**Control of the lattice parameter c of Ru (hcp) by the pressure**

For Ru (hcp), the pressure is sought at which the lattice parameter c comes to 4.3417 Å within 0.0010 Å. The runs use GFN1-xTB in tblite 0.8.0. Calculations are available only at the following settings: 0, 1.5, 3 and 4.5 GPa.

The first run, at 0 GPa, gives 4.3504 Å. The value so far is too high. Since pressure usually shortens the lattice parameters, the next run uses 3 GPa, which gives 4.3330 Å. A straight line through the two latest runs gives about 1.5 GPa. Rounded to the nearest setting, 1.5 GPa, the run yields 4.3415 Å. This meets the target of 4.3417 Å: 1.5 GPa gives 4.3415 Å, after three runs.